Aim of this experiment: find, among 11 crystals of space group R3m, one with a Debye temperature of 317.18 K (tolerance 20.00 K). Method: PET-OMAD-S in UPET 0.3.1, one candidate after the other. Earlier calculations already give the volume per atom for every candidate. These values are collected in the following table.

```
candidate   volume per atom (Å³)
ZnSiN2                     10.47
Al3InAs4                   24.16
CaZnGaPt                   20.16
Si5Ge3Sn2                  23.21
AlGa2In2P5                 22.26
Sc3GaInN5                  11.08
AlBN2                       8.20
KNbO3                      12.87
B4Sb2AsP                   15.13
YScN2                      15.97
Ge4Te3Se                   25.47
```

Earlier results for crystals of space group R3m show that those with a larger volume per atom mostly have a lower Debye temperature. This guides the choice of the next candidate.

We start with AlBN2 and obtain a Debye temperature of 1094.52 K. Too high. The next candidate should have a larger volume per atom, so we take Ge4Te3Se, whose volume per atom is 25.47 Å³. Result: 227.76 K. Linear estimate from the last two points: a volume per atom of about 23.69 Å³. The closest remaining candidate is Al3InAs4, at 24.16 Å³, and it yields 313.35 K. Hence this crystal is the one we set out to find, and the search ends.